### What biaxial strain in the (100) plane brings the strain normal to the plane of MoP2 (Cmc2_1) to a target value

To find the biaxial strain in the (100) plane at which the strain normal to the plane of MoP2 (Cmc2_1) comes to 1.4 % (within 0.1 %), I ran vdW-DF3-opt1 calculations in Quantum ESPRESSO. Settings other than -2, -1, +1 and +2 % could not be run, so only those values are covered.

The first run, at +1 %, gives -0.6 %. Given that a crystal that is stretched in a plane usually gets thinner across it and that the result is too low, -2 % is next. That run returned 1.4 %. That matches 1.4 % within tolerance, so the search is done.